To find the biaxial strain in its plane that brings the minimum direct gap of Ge4Te2SeS (single layer) to 1.21 eV within 0.01 eV, a series of HSE06@PBE calculations was run in GPAW 26.7.0. Structural relaxation had been carried out in advance with rev-vdW-DF2. Calculations are, however, available only at 0, +0.8, +1.6 and +3.2 %, so the answer must be drawn from these settings alone.

We begin at 0 %, which gives 1.16 eV. At the extreme setting tried first, the value came out too low. This leaves only the settings on one side of it, and of these +1.6 % is the next to be tried, yielding 1.25 eV.

On a linear estimate, the target should be met at approximately +0.89 %. The closest setting on offer is +0.8 %, and there the result is 1.21 eV. As this is within the tolerance of the target, the search is complete, having required three runs in all.